The goal is a formation energy of -0.510 eV/atom, with a tolerance of 0.100 eV/atom, among 13 crystals of space group Cmcm that contain silicon. We work through them one by one with SevenNet-0 calculations in SevenNet 0.13.0.

The table below lists the volume per atom for every candidate, taken from earlier calculations.

| candidate | volume per atom (Å³) |
|---|---|
| CsSi | 37.7 |
| Hf3Co2Si3 | 15.2 |
| SiGe3 | 22.6 |
| Hf3Pd2Si3 | 16.8 |
| MoSiGe | 14.6 |
| ZrSi2 | 16.9 |
| TiSiO4 | 11.3 |
| Hf3Ni2Si3 | 15.3 |
| YSi | 21.8 |
| TiSi2 | 14.4 |
| Al2SiO5 | 9.5 |
| Hf3Pt2Si3 | 16.9 |
| SrSi | 27.9 |

For crystals of space group Cmcm that contain silicon, the volume per atom and the formation energy have mostly risen together in earlier results: a larger volume per atom, a higher formation energy. That tells us where to look next.

1. First we calculate MoSiGe. The result is -0.374 eV/atom.
2. Too high. We go to a smaller volume per atom and take TiSi2, whose volume per atom is 14.4 Å³. That gives -0.599 eV/atom.

This result falls within the tolerance, which makes this crystal the one being looked for.